I looked for the pressure that brings the minimum direct gap of Ta2O5 (C2/c) to 3.408 eV, within 0.006 eV, using PBEsol in VASP 6.6.1 and trying one setting after another. I should add that I can only run the calculations at 0, 2, 4 and 6 GPa and at nothing in between.

The first run, at 0 GPa, gave 3.287 eV. Since the starting run sat at the extreme end of the range and its result was already too low, the search could only move the other way. I tried 4 GPa next and got 3.395 eV. The value moved toward the target without reaching it, so the next run was at 6 GPa, further in the same direction, and came out at 3.410 eV. Since this lies within the tolerance, the search was complete after three runs.